Finding the biaxial strain in its plane that gives NbIBrO (single layer) a chosen electron affinity

Let's find the biaxial strain in its plane at which the electron affinity of NbIBrO (single layer) hits 4.535 eV, within 0.020 eV. We use GPAW with PBEsol for each run. These calculations use structures that were relaxed with a different method, PBE. Keep in mind that runs are possible only at -1.5, 0, +1.5 and +3 %, and at no other setting.

A first run at 0 % gives 4.394 eV. The value is below the target, and one point doesn't show us the direction. A second run at +3 % gives 4.135 eV. The linear estimate from the last two runs is about -1.6 %. We take -1.5 %, the nearest setting we have, which gives 4.548 eV. That falls within the tolerance, so we are done.